## Search over share of Cd replaced by Hg for a chosen density of CdTe (rock salt)

Which share of Cd replaced by Hg brings the density of CdTe (rock salt) to 8.89 g/cm³, give or take 0.10 g/cm³? The answer comes from LDA calculations in VASP. Results are available for 0, 25, 50, 75 and 100 %, and nowhere in between.

First, at 100 %: 10.31 g/cm³.

A first run at the edge of the range gave a value that was too high. Because settings remain on one side only, 50 % is tried next. It gives 8.94 g/cm³. With the target of 8.89 g/cm³ met within the tolerance, the search ends.